This section finds the strain along [0001] under uniaxial stress that gives GaAlAs2 (R3m) a maximum zone-centre phonon frequency without LO shift of 363.44 cm⁻¹, within 1.00 cm⁻¹. All runs used PBE as implemented in GPAW. Only -3, -1.5, 0, +1.5 and +3 % are available as settings for the runs.

Starting at 0 %, we obtain 348.96 cm⁻¹.

The value is too low, and one run does not show which way to go. A run at -1.5 % gives 356.63 cm⁻¹.

A straight line through the last two runs reaches the target at about -2.8 %. The nearest available setting is -3 %, which gives 363.78 cm⁻¹.

The result is close enough to 363.44 cm⁻¹, so no further runs were needed.